### A target band gap among crystals of space group Cm

Here the search runs over 14 crystals of space group Cm. The aim is a band gap of 1.85 eV, within 0.10 eV, and each candidate is calculated separately with HSE03 in VASP 6.6.1. All crystal structures were first relaxed with a different method, namely PBEsol, and then used in these calculations.

Before any calculation, we have the mean atomic mass of each candidate, as listed below.

| candidate | mean atomic mass (u) |
|---|---|
| Al3InN4 | 31 |
| Y2Sc2InN5 | 45 |
| Zn2CdHgP2BrCl | 78 |
| Ge4Sn2Te3Se3 | 96 |
| AlGa3Sb4 | 90 |
| ScAlGaIn3N6 | 48 |
| AlGa3As2P2 | 56 |
| Ge6Te2Se3S | 80 |
| GaAlSb2 | 85 |
| Si2Ge2Sn | 64 |
| ScAl2In3N6 | 44 |
| Cd4Te2SeS | 102 |
| ZnSiO3 | 28 |
| Hf2TiSnO8 | 54 |

Within crystals of space group Cm, earlier results show a higher mean atomic mass mostly paired with a smaller band gap, and this is what guides the choice here.

We begin with GaAlSb2 and obtain 0.94 eV. To bring the value up, we move to a lower mean atomic mass and take Si2Ge2Sn, at 64 u. The calculation gives 0.64 eV. Against expectation, Si2Ge2Sn ends up further from the target. The mean atomic mass is a guide, not a law, and the search continues. To bring the value up, we move to a lower mean atomic mass and take ScAl2In3N6, at 44 u. The calculation gives 2.04 eV. The two latest results, taken on a straight line, point to a mean atomic mass of roughly 47 u. We choose ScAlGaIn3N6, whose mean atomic mass of 48 u is the nearest remaining, and obtain 1.87 eV. This crystal satisfies the search, which ends here after four runs.